A crystal with an effective electron mass of 0.131 mₑ, within 0.030 mₑ, was searched for among 11 crystals of space group I-4. To this end, the effective electron mass was computed with VASP, using r2SCAN, for one candidate at a time.

Values of the minimum direct gap are available from earlier calculations for all candidates and are collected in the following table.

| candidate | minimum direct gap (eV) |
|---|---|
| BeAg2SnSe4 | 0.9 |
| In4SeC2S | 0.8 |
| AlPS4 | 3.0 |
| ScPS4 | 2.0 |
| MgCuAgSiS4 | 1.9 |
| AlTlCdTe4 | 0.9 |
| TiAlAgTe4 | 1.2 |
| BaCaZrHfO6 | 4.4 |
| Cu2ZnSnS4 | 0.5 |
| CaGa2Se4 | 2.8 |
| SiGeS4 | 3.0 |

Candidates were selected with the help of earlier results for crystals of space group I-4, which show that a larger minimum direct gap mostly coincides with a larger effective electron mass.

Initially, MgCuAgSiS4 was calculated, and its effective electron mass was found to be 0.256 mₑ.

The value being above the target, the next candidate was TiAlAgTe4, which has a smaller minimum direct gap (1.2 eV). It gave 0.783 mₑ.

Contrary to expectation, the value obtained for TiAlAgTe4 lies further from the target, showing that the minimum direct gap alone does not govern the outcome. The search was continued. As the value was too high, In4SeC2S was taken next because of its smaller minimum direct gap of 0.8 eV. A value of 0.075 mₑ was obtained.

This result is too low, so a crystal with a larger minimum direct gap was chosen next: BeAg2SnSe4, whose minimum direct gap is 0.9 eV. It gave 0.122 mₑ.

The target is met by BeAg2SnSe4, with a value of 0.122 mₑ, after four runs.